The question is which of 11 crystals with the half-Heusler structure has a minimum direct gap of 4.468 eV, within 0.070 eV. Candidates were calculated one after another with HSE06@PBE using GPAW. The structures used had been relaxed beforehand with PBE. Known values of mean atomic mass for the candidates are given in the table.

| candidate | mean atomic mass (u) |
|---|---|
| HgHF | 73.5 |
| LiZnN | 28.8 |
| LiMgAs | 35.4 |
| CdHF | 44.1 |
| ZnHF | 28.5 |
| HfPtSi | 133.9 |
| KNaO | 26.0 |
| ZrPtSi | 104.8 |
| NaBeAs | 35.6 |
| NaLiO | 15.3 |
| NaLiS | 20.7 |

In the search, use was made of the tendency, seen in earlier results for crystals with the half-Heusler structure, of a higher mean atomic mass to go mostly with a smaller minimum direct gap.

The search was begun with KNaO, for which 3.338 eV was obtained. A crystal with a lower mean atomic mass was needed after this low value, and NaLiO, at 15.3 u, was calculated, giving 4.473 eV. This crystal is thus the one that was looked for, and no further candidates were calculated.